# Au2SiP2 (Cmcm): lattice parameter c against pressure

At what pressure does the lattice parameter c of Au2SiP2 (Cmcm) reach 11.105 Å, within 0.005 Å? To be settled by PBE calculations in the unnamed code. Calculations are limited to the settings 0, 1.5, 3 and 4.5 GPa.

Starting at 0 GPa gives 11.178 Å. As the value is too high and pressure usually shortens the lattice parameters, the search moves to 1.5 GPa. This gives 11.140 Å. From a linear estimate the target lies at about 2.9 GPa. The run at 3 GPa, as near as is available, gives 11.104 Å. Inside the tolerance, so search finished. Total: three runs.